**Setting the mean nearest-neighbour distance of Si3Ge (C2) through the biaxial strain in the (001) plane**

Using MACE-MPA-0 in MACE 0.3.16, I looked for the biaxial strain in the (001) plane that brings the mean nearest-neighbour distance of Si3Ge (C2) to 2.3441 Å, to within 0.0020 Å. Keep in mind that we can run it at -4.5, -3, -1.5 and 0 %, and at no other setting.

I started at 0 %, which gave 2.3705 Å. Up to now the value is too high. It is known that stretching a crystal usually moves its atoms apart. Following that, the search moves on to -1.5 %, where the result is 2.3567 Å. A linear estimate from the last two runs gives about -2.9 %. The next run was therefore at -3 %, the nearest available setting, with a result of 2.3449 Å. This result is close enough to 2.3441 Å, so no further runs are needed. The search took three runs in total.